### Finding a crystal with a set shear modulus among crystals of space group Imm2

The aim is to find, among 13 crystals of space group Imm2, a crystal with a shear modulus of 66 GPa, to within 3 GPa. Each candidate is calculated in turn with SevenNet-l3i5 in SevenNet.

For each candidate, the mean nearest-neighbour distance is already known from earlier calculations:

\begin{tabular}{lr}
\hline
candidate & mean nearest-neighbour distance (Å) \\
\hline
Hf2SiSnO8 & 1.92 \\
ZrHfTiN3 & 2.21 \\
Al4Ag3AuO8 & 1.98 \\
SrCaZr2O6 & 2.18 \\
Co3Pd & 2.48 \\
Ca3Al2GaSb & 2.87 \\
In3As2P & 2.62 \\
FeCoNi & 2.46 \\
SrRu2PbO6 & 2.11 \\
Ga4InSb5 & 2.70 \\
CrNiTe2 & 2.68 \\
TiMoP2 & 2.46 \\
Ta2AsP & 2.57 \\
\hline
\end{tabular}

Among crystals of space group Imm2, a larger mean nearest-neighbour distance has mostly gone with a lower shear modulus in earlier results. This guides which candidate I try next.

First, ZrHfTiN3: 127 GPa. Above the target, so the next candidate should have a larger mean nearest-neighbour distance. CrNiTe2, at 2.68 Å, gives 26 GPa. A straight line through the last two results puts the target at a mean nearest-neighbour distance of about 2.49 Å. Of those left, Co3Pd comes nearest (2.48 Å), and it gives 59 GPa. Since the value falls short, I move to a smaller mean nearest-neighbour distance and choose FeCoNi (2.46 Å). The result is 67 GPa. This is the crystal I was looking for, so the search ends here.